This section follows a search through 13 crystals that contain sodium for a minimum direct gap of 0.82 eV, with a tolerance of 0.20 eV, where each candidate was calculated in turn with r2SCAN in VASP 6.6.1. Previous calculations supply the formation energy for all candidates, listed in the table that follows.

| candidate | structure | formation energy (eV/atom) |
|---|---|---|
| Na2La2Si3O10 | I4/mmm | -3.00 |
| NaSrIn3P4 | P-43m | -0.43 |
| K5NaS3 | P-62m | -1.08 |
| Na3BrCl2 | P-6m2 | -1.98 |
| Na2ZnSiO4 | Pc | -2.38 |
| NaHfNbPbO6 | F-43m | -2.80 |
| Na3AgO | Pm-3m | -0.75 |
| KNaCl2 | P4/mmm | -2.10 |
| NaCuO2 | Cmcm | -1.17 |
| Na2SrGeS4 | I-42m | -1.36 |
| NaAlHg2S4 | I-42m | -0.80 |
| NaSbSe2 | R-3m | -0.73 |
| NaLaSn2O6 | Fm-3m | -2.29 |

Earlier results for crystals that contain sodium show that those with a higher formation energy mostly have a smaller minimum direct gap, and this guided the choice of candidates. The first calculation, for NaSbSe2, gives a minimum direct gap of 1.17 eV. Being too high, the result leads to NaSrIn3P4, a candidate with a higher formation energy of -0.43 eV/atom. Its calculation gives 0.64 eV. This is the crystal that was sought, and the search ends here.